**The Young's modulus of crystals of three elements: a search for a given value**

This search aimed to find, among 9 crystals of three elements, one whose Young's modulus came within 8.0 GPa of 43.3 GPa. Each candidate was calculated in turn with PET-MAD-S 1.6 using UPET 0.3.1.

The mean nearest-neighbour distance of each candidate was already known from earlier calculations and is listed below.

| candidate | structure | mean nearest-neighbour distance (Å) |
|---|---|---|
| ZrV3Si4 | Pm | 2.4456 |
| Sc3AlN4 | I4/mmm | 2.1327 |
| Mg2PCl | P3m1 | 2.4991 |
| MgSiN2 | P3m1 | 1.7790 |
| NbAl10W | P321 | 2.7576 |
| Cs3Br2Cl | P-6m2 | 3.5798 |
| GeSnO3 | cubic perovskite | 2.1738 |
| Ba3Sr2Al9 | R3m | 3.0080 |
| TaWGe | P3m1 | 2.6427 |

Among crystals of three elements, earlier results had shown that a larger mean nearest-neighbour distance was mostly accompanied by a lower Young's modulus. I used this to choose the next candidate.

For the first candidate, NbAl10W, the calculation gave a Young's modulus of 167.7 GPa. This was too high, so a crystal with a larger mean nearest-neighbour distance was tried next: Cs3Br2Cl, with a mean nearest-neighbour distance of 3.5798 Å. It gave 14.1 GPa. Since the result was too low, the next candidate was chosen with a smaller mean nearest-neighbour distance. This was Ba3Sr2Al9 (3.0080 Å), which gave 70.3 GPa. The search ended without a match. Based on the results and the rule that guided the search, the wanted crystal should have had a mean nearest-neighbour distance between 3.0080 Å and 3.5798 Å, but none of the untried candidates fell in that range. The closest result was that of Ba3Sr2Al9, at 70.3 GPa.